Crystals of three elements: selection of a candidate by mean nearest-neighbour distance

The question addressed is which of 15 crystals of three elements reaches a mean nearest-neighbour distance of 2.09 Å, within 0.03 Å. The mean nearest-neighbour distance is obtained candidate by candidate from r2SCAN+SOC calculations in the unnamed code. Known values of the mean atomic mass are listed for each candidate in the table below.

<table>
<tr><th>candidate</th><th>structure</th><th>mean atomic mass (u)</th></tr>
<tr><td>Sc2HfN3</td><td>P-3m1</td><td>51.7</td></tr>
<tr><td>TiPd2Sn</td><td>Heusler</td><td>94.9</td></tr>
<tr><td>ZnCdO2</td><td>Cm</td><td>52.4</td></tr>
<tr><td>LaAlO3</td><td>R-3c</td><td>42.8</td></tr>
<tr><td>AlInPt6</td><td>P4/mmm</td><td>164.0</td></tr>
<tr><td>TiNbSi4</td><td>F222</td><td>42.2</td></tr>
<tr><td>WSiC2</td><td>R3m</td><td>59.0</td></tr>
<tr><td>TiWSi4</td><td>F222</td><td>57.3</td></tr>
<tr><td>LuPd2Sn</td><td>Heusler</td><td>126.6</td></tr>
<tr><td>VSiC2</td><td>R3m</td><td>25.8</td></tr>
<tr><td>MoSiC2</td><td>R3m</td><td>37.0</td></tr>
<tr><td>YPd2Ge2</td><td>I4/mmm</td><td>89.4</td></tr>
<tr><td>ZnCd5O6</td><td>P31m</td><td>60.3</td></tr>
<tr><td>ZnSiP2</td><td>I-42d</td><td>38.9</td></tr>
<tr><td>Sc2ZrN3</td><td>P-3m1</td><td>37.2</td></tr>
</table>

For crystals of three elements, earlier results indicate that the mean nearest-neighbour distance is mostly larger where the mean atomic mass is higher. This trend is used to choose the next candidate.

Starting with MoSiC2, one obtains a mean nearest-neighbour distance of 1.93 Å.

This is too low, so a crystal with a higher mean atomic mass is taken next. The choice is ZnCdO2, with a mean atomic mass of 52.4 u, and it gives 2.02 Å.

A linear estimate from the two latest results gives a mean atomic mass of approximately 64.4 u. Of the candidates not yet calculated, ZnCd5O6 lies nearest at 60.3 u, and it yields 2.10 Å.

This crystal therefore meets the target of 2.09 Å, and the search concludes after three runs.